Finding the biaxial strain in the (11-20) plane that gives Ba3CaRu2O9 (P-3m1) a chosen in-plane stress

Problem: find the biaxial strain in the (11-20) plane for which the calculated in-plane stress of Ba3CaRu2O9 (P-3m1) lies within 0.5 GPa of 4.4 GPa. Method: PBEsol, in VASP 6.6.1. Only the following settings are available for runs: -2, -1, +1 and +2 %.

We begin at -2 % and obtain -5.2 GPa.

The value so far is too low. Since more stretching needs more tensile stress, the next setting should be -1 %. The run at -1 % gives -2.4 GPa.

If the value changes linearly, the target lies at about +1.4 %. So we take +1 %, the nearest setting, and find 2.3 GPa.

A straight line through the last two runs reaches the target at about +1.9 %. The nearest available setting is +2 %, which gives 4.2 GPa.

That is within the tolerance, and the search is complete.